# Which of the crystals that contain selenium has the wanted refractive index

We want a crystal with a refractive index of 2.04, to within 0.04, from a list of 11 crystals that contain selenium. The calculations, with r2SCAN in the unnamed plane-wave code, go one candidate at a time.

The starting point is the minimum direct gap of each candidate, which earlier calculations have already supplied:

```
candidate             minimum direct gap (eV)
Be4SeS3 (P-43m)                         3.116
CuBSe2 (I-42d)                          1.715
LaYSe3 (Pnma)                           2.224
MgHfSe3 (R-3)                           2.116
BeCd3Se2S2 (Cmm2)                       1.782
LaScSe3 (Pnma)                          1.643
Ag2H6SeSO10 (P1)                        2.324
GeSnSeS3 (P1)                           2.352
MgSe (zinc blende)                      3.334
Li2Se (antifluorite)                    4.101
ZnCu2SiSeS3 (Cm)                        1.440
```

Previous results for crystals that contain selenium point to a pattern. Those with a larger minimum direct gap tend to have a lower refractive index, and this pattern steers the search. First in line is Be4SeS3, with a result of 2.26. To bring the value down toward the target, we take MgSe, with a larger minimum direct gap of 3.334 eV. Its result is 2.06. The value now falls within the accepted range around the target, so this is the crystal the search was after.